## A search over crystals that contain lead for a given bulk modulus

The task is to find, among 14 crystals that contain lead, a crystal with a bulk modulus of 94.42 GPa, within 5.00 GPa. Candidates are calculated one after another with PET-OMat-S in UPET. The following table gives the volume per atom of the candidates, as obtained in earlier calculations.

| candidate | structure | volume per atom (Å³) |
|---|---|---|
| VPb2AsO6 | P4/mmm | 12.5 |
| Pb7Se3S4 | R3m | 28.3 |
| Y2MnFePb2 | P-4m2 | 23.6 |
| SnPbSbN | P3m1 | 24.4 |
| CdPb4Te4Se | R3m | 32.9 |
| Si6PbC | P1 | 19.1 |
| Fe2SnPbO6 | R3 | 12.6 |
| MoPb2 | P6_222 | 22.5 |
| Si4GePbN8 | Pm | 12.1 |
| SiPb | zinc blende | 31.2 |
| GePb4C3 | P-4m2 | 22.4 |
| RhPb | NiAs type | 21.3 |
| Na2Au2GePb | Cm | 23.7 |
| Ba3Pb2O7 | I4/mmm | 17.6 |

In earlier results for crystals that contain lead, the volume per atom and the bulk modulus mostly move in opposite directions: a larger volume per atom goes with a lower bulk modulus. This is used to select the next candidate.

For Na2Au2GePb, taken first, the result is 40.08 GPa. Since the value lies below the target, Ba3Pb2O7 follows, with its smaller volume per atom of 17.6 Å³. It yields 90.36 GPa. With this value the target of 94.42 GPa is met within the tolerance, and this crystal is taken as the one sought.